Which of 11 crystals that contain arsenic has a minimum direct gap of 2.511 eV, within 0.100 eV? To find out, the minimum direct gap was calculated for one candidate after another with PBE in VASP 6.6.1.

The mean nearest-neighbour distance of each candidate is already known from earlier calculations and is listed in the table below.

| candidate | structure | mean nearest-neighbour distance (Å) |
|---|---|---|
| AlGa3InAs5 | Imm2 | 2.51 |
| Mg2CdAsP | P3m1 | 2.69 |
| In6AsP5 | R3 | 2.59 |
| LiCdAsO4 | I-4 | 1.84 |
| HfTl2As2S6 | P-3 | 2.49 |
| Al4SbAs3 | R3m | 2.50 |
| MgAs2H4O8 | P-1 | 1.35 |
| CaAs2O6 | P-31m | 1.93 |
| PbSbAsO6 | P312 | 1.98 |
| Al2B3As5 | C2 | 2.18 |
| Al2In3As2P3 | R3m | 2.50 |

Among crystals that contain arsenic, previous results show that the minimum direct gap is mostly smaller where the mean nearest-neighbour distance is larger, so the choice was guided by the mean nearest-neighbour distance. For the first candidate, Al4SbAs3, the minimum direct gap is 0.606 eV. The value is below the target, so the next candidate has a smaller mean nearest-neighbour distance. This is CaAs2O6 (1.93 Å), which gives 3.595 eV. Based on a straight line through the last two results, the mean nearest-neighbour distance needed is about 2.14 Å. The closest remaining candidate is Al2B3As5 (2.18 Å), giving 1.620 eV. A linear estimate based on the last two results suggests a mean nearest-neighbour distance of about 2.07 Å. Of the remaining crystals, PbSbAsO6 (1.98 Å) lies nearest to this, and its result is 2.393 eV. The closest result obtained was 2.393 eV, for PbSbAsO6. According to the trend in the results and the guiding rule, a mean nearest-neighbour distance between 1.93 Å and 1.98 Å would be needed, but no candidate left to try had a value in that range, and so the search was brought to an end at this point.